**Minimum direct gap of crystals that contain nitrogen: search for a target value**

This search looked among 11 crystals that contain nitrogen for one with a minimum direct gap of 1.18 eV, within 0.20 eV, calculating one candidate after another with LDA in Quantum ESPRESSO 7.5. Relaxation of the structures had been done with PBE, ahead of the calculations listed here.

The candidates, with their mean atomic mass as already known:

```
candidate  structure  mean atomic mass (u)
GaAlN2        Pmn2_1                 31.18
Y2Sc4GaN7        R3m                 37.53
YSc2GaN4       I-4m2                 38.07
NaFeN         P6_3mc                 30.95
Si2CN4          Aea2                 17.74
GaInN2         I-42d                 53.14
Sc6InN7         Immm                 34.47
Si2N2O        Cmc2_1                 20.04
Al3PN2        Cmc2_1                 23.32
Y2C2N4O         C2/c                 30.43
Si3N4          I-43d                 20.04
```

For crystals that contain nitrogen, a higher mean atomic mass had mostly gone with a smaller minimum direct gap in earlier results, and this was used to decide which candidate to try.

Sc6InN7 came first and gave a minimum direct gap of 0.42 eV.

Since the value fell short of the target, Y2C2N4O, with its lower mean atomic mass of 30.43 u, was taken next, giving 3.51 eV.

By a straight line through the last two points, the target lay at a mean atomic mass of about 33.48 u. Among the remaining candidates GaAlN2 was nearest (31.18 u) and gave 2.78 eV.

The search ended without a match. From the results so far and the rule that guided the search, the wanted crystal was expected to have a mean atomic mass between 31.18 u and 34.47 u, but none of the untried candidates fell in that range. The closest result was that of Sc6InN7, at 0.42 eV.